### Mean nearest-neighbour distance of SrCuSb (P6_3/mmc) as a function of biaxial strain in the (0001) plane

The aim is to find the biaxial strain in the (0001) plane at which the mean nearest-neighbour distance of SrCuSb (P6_3/mmc) reaches 2.9415 Å, within 0.0030 Å. This is determined from r2SCAN calculations in VASP. Only the following settings can be computed: 0, +1, +2 and +3 %.

The first run, at 0 %, gives 2.8794 Å. The next run uses +1 % and gives 2.9000 Å. It was chosen because the value so far is too low and stretching a crystal usually moves its atoms apart. The linear estimate from the last two runs is about +3.0 %. The closest setting that can be run is +3 %, and it gives 2.9419 Å. The value falls inside the tolerance, which ends the search.